We want the band gap of Li3ClO (Pm-3m) to come to 7.158 eV, give or take 0.010 eV, by changing the biaxial strain in the (111) plane. Each run is a calculation with G0W0@PBE in ABINIT. The structures were not relaxed with the same method: that step was done earlier with PBEsol. Only the following settings are available for runs: 0, +0.75, +1.5 and +2.25 %.

The run at +2.25 % comes first and gives 6.986 eV. An initial calculation at the limit of the range gave a value below the target. Only settings in one direction are therefore left, and +0.75 % follows with 7.155 eV. Since this is within the tolerance, the search is finished after two runs.